Picking one of the crystals that contain carbon by its bulk modulus

The task was to find a crystal with a bulk modulus of 32 GPa, within 7 GPa, among 13 crystals that contain carbon. Calculations used PET-OMat-S+D3(BJ) in UPET, one crystal after another. Each candidate had a mean nearest-neighbour distance from previous calculations. These values are listed below.

```
candidate          mean nearest-neighbour distance (Å)
SiGeSn4C4 (I-4)                                   2.10
Si2GeSn3C4 (P1)                                   2.04
SiSnC2 (P3m1)                                     1.97
NbInC2 (P6_3mc)                                   2.06
Si3GeSn2C4 (P1)                                   2.01
SiSnC2 (P6_3mc)                                   1.95
Sr2P2CCl2 (C2/m)                                  2.37
Si7SnC8 (R3m)                                     1.89
H2C9S2Br2N2 (P-1)                                 1.40
Si3PbC4 (P3m1)                                    1.91
TiSi8SnC10 (R3m)                                  1.90
TiSiC2 (P6_3mc)                                   1.91
TiSiC2 (R3m)                                      1.93
```

Among crystals that contain carbon, a larger mean nearest-neighbour distance had mostly gone with a lower bulk modulus in earlier results. We used this to choose. The search began with Si3GeSn2C4, which gave 145 GPa. Above the target. A crystal with a larger mean nearest-neighbour distance was needed. We took Sr2P2CCl2 (2.37 Å), which gave 33 GPa. This was the crystal we were looking for. The search stopped.